**Search among crystals of space group Cm for a target mean nearest-neighbour distance**

Runs with MACE-MPA-0 in MACE are used to find a crystal with a mean nearest-neighbour distance of 2.33 Å, within 0.02 Å. There are 10 crystals of space group Cm to choose from, and they are calculated one at a time.

The following table gives the mean atomic mass of each candidate, known beforehand.

```
candidate      mean atomic mass (u)
TaNb2CoRu8                   102.85
Ga2In4As3P3                   76.37
Ta3NbV2AsP5                   80.62
Al2Ga2InAs2P3                 55.10
ZnCd7S8                       69.30
Mg2CdHgTe4                   109.00
AlGa5AsP5                     50.45
Ce2CdPt2Pb                   165.00
Mg2Zn3O5                      32.47
Co3NiRuSi10                   41.16
```

The choice of candidates is guided by earlier results. For crystals of space group Cm, those with a higher mean atomic mass mostly have a larger mean nearest-neighbour distance.

The search starts with Ce2CdPt2Pb. The result is 2.85 Å. This result is too high. A crystal with a lower mean atomic mass is therefore next. This is Ta3NbV2AsP5, with a mean atomic mass of 80.62 u. It gives 2.46 Å. The last two results define a straight line. It reaches the target at a mean atomic mass of about 52.49 u. AlGa5AsP5 is nearest among those left, at 50.45 u, and it gives 2.33 Å. The target of 2.33 Å is reached within the tolerance. This crystal is the answer, found after three runs.